### Finding the share of Si replaced by Ge that gives Si2As2O (Cmc2_1) a chosen lattice parameter a

Our target is a lattice parameter a of 10.512 Å for Si2As2O (Cmc2_1), with a tolerance of 0.010 Å. The setting we vary is the share of Si replaced by Ge, and each run uses PBEsol in VASP 6.6.1. The workflow can run calculations only at 0, 25, 50, 75 and 100 %.

The first run, at 0 %, gives 10.398 Å. Since the first run already sat at one end of the range and fell short, the search can only continue in one direction. The next run uses 25 % and returns 10.466 Å. Fitting a straight line to the last two runs places the target at about 42 %. We take 50 %, the nearest available setting, which yields 10.510 Å. The result is within the tolerance, which ends the search.